In this exercise we ask at which strain along [100] under uniaxial stress the transverse strain of AlGaInN3 (Cm) reaches 0.7 %, within 0.1 %. We answer the question with PBE calculations in VASP. For this task, the runs have been set up at -2.4, -1.2, +1.2 and +2.4 % and at no other settings.

As a starting point we take +2.4 %, and the result is -0.6 %. Our current result is too low, and we know that a crystal that is stretched in one direction usually shrinks across it. This tells us which side of the range to search, and the next run, with -1.2 %, gives 0.3 %.

Fitting a straight line through the last two runs, we expect the target at about -2.8 %, so the next run is at -2.4 %, the nearest possible setting. It gives 0.7 %. This lies within the tolerance of the target, so the search ends here.